# MnCo7 (P4/mmm): the biaxial strain in the (001) plane required for a specified density

To locate the biaxial strain in the (001) plane giving a density of 9.26 g/cm³ (within 0.02 g/cm³) for MnCo7 (P4/mmm), a series of PBEsol calculations was run in GPAW. The grid of settings comprised -2.4, -1.2, 0, +1.2 and +2.4 % only.

Starting at -1.2 %, we obtained 9.42 g/cm³. The run so far had given a value that was too high. The next setting, 0 %, was taken on the side indicated because stretching a crystal usually lowers its density. It yielded 9.32 g/cm³. The straight line through the previous two runs crossed the target at about +0.7 %. At +1.2 %, the setting nearest to this, the value was 9.21 g/cm³. Although the target of 9.26 g/cm³ fell between the results of the adjacent settings 0 % and +1.2 %, neither was within the tolerance. The nearest result was 9.21 g/cm³, obtained with +1.2 %. Interpolating linearly gave an estimate of about +0.7 % for the target.